## Effect of strain along [0001] under uniaxial stress on the density of AlCo2Ag2As (P3m1)

This section determines the strain along [0001] under uniaxial stress at which AlCo2Ag2As (P3m1) has a density of 8.011 g/cm³, within 0.009 g/cm³, using optB86b-vdW in VASP 6.6.1. Calculations can only be run at 0, +1.5, +3 and +4.5 %.

The search begins at +4.5 %, which gives 7.894 g/cm³. It is known that stretching a crystal usually lowers its density. As the current value is too low, the next setting is +3 %, and it gives 7.952 g/cm³. Drawing a straight line through the last two results puts the target near +1.5 %, so the next run is at +1.5 %. It gives 8.010 g/cm³. The target of 8.011 g/cm³ is met within the tolerance, and no further runs are needed.

Below, the runs appear in the sequence in which they were carried out.

| strain (%) | density (g/cm³) |
|---|---|
| 4.5 | 7.894 |
| 3 | 7.952 |
| 1.5 | 8.010 |